Suppose we need the minimum direct gap of In2SeS (R3m) to be 1.697 eV, within 0.050 eV. Calculations with LDA in GPAW tell us which number of layers achieves this. These calculations start from structures previously relaxed with PBE+D3(BJ). Calculations are available only at the following settings: 1, 2, 3 and 4 layers.

Starting at 2 layers, the result is 1.092 eV. Since the result is too low and one point says nothing about the trend, we add a run at 4 layers. It gives 0.640 eV. The last step went the wrong way, so we go to the other side, to 1 layer, which gives 1.688 eV. This is close enough to 1.697 eV to end the search, which took three runs in total.